Among 11 crystals of space group C2/m, I looked for one with a minimum direct gap of 3.221 eV to within 0.100 eV. The calculations were done with PBE+D3(BJ) in Quantum ESPRESSO, one candidate at a time.

Here is the formation energy of each candidate, as known from earlier calculations:

| candidate | formation energy (eV/atom) |
|---|---|
| MgCdS10 | -0.195 |
| LiGaCl4 | -1.465 |
| GaIn2Se3 | -0.471 |
| Li2P3 | -0.354 |
| LiBiCl4 | -1.369 |
| Li2As3 | -0.243 |
| CaCdCl4 | -1.866 |
| AuBiCl4 | -0.663 |
| MgHgS10 | -0.126 |
| In2SeS | -0.536 |
| In4Se3S | -0.504 |

The choice was guided by earlier results for crystals of space group C2/m, where those with a higher formation energy mostly had a smaller minimum direct gap.

First came In4Se3S. Its minimum direct gap came out at 0.462 eV. Too low, so the search moved to a lower formation energy. The next candidate, CaCdCl4 with -1.866 eV/atom, gave 3.793 eV. A straight line through the last two results puts the target at a formation energy of about -1.632 eV/atom. Of the candidates left, LiGaCl4 comes nearest, at -1.465 eV/atom, and it gave 3.239 eV. Since that is close enough to 3.221 eV, this crystal is the one the search was meant to find, and the search ends after three runs.